## Which pressure brings In2CdSiO6 (P4/mmm) to the target volume per atom?

Using PBE in VASP, we look for the pressure at which In2CdSiO6 (P4/mmm) has a volume per atom of 11.7 Å³, give or take 0.1 Å³. Calculations are only available at the following settings: 0, 4, 8 and 16 GPa.

At 4 GPa, the first run gives 11.9 Å³. The value so far is too high. Since pressure lowers the volume per atom, the next setting to try is 8 GPa, which gave 11.6 Å³. That falls within the tolerance, which finishes the search after two runs. An interpolation between the runs suggests that exactly 11.7 Å³ corresponds to about 6.67 GPa.